The thickness of a film with (110) faces needed for a target minimum direct gap in MgO (rock salt)

Goal: find the thickness of a film with (110) faces that brings the minimum direct gap of MgO (rock salt) to 2.111 eV, give or take 0.020 eV. Method: RPBE+D3, code: GPAW 26.7.0. Before these calculations, all structures had been relaxed with PBEsol. Runs are possible only at 4.5, 7.4, 10.4 and 13.4 Å.

Our first setting is 13.4 Å. It gives 2.171 eV. Because the first run already used an extreme setting and its value was too high, the search can only move in one direction. We tried 7.4 Å next, which gives 1.959 eV.

One run at 7.4 Å and one at 13.4 Å enclose the target, so we try 10.4 Å between them. The result is 2.112 eV. That is close enough to 2.111 eV to count, so the search ends after three runs.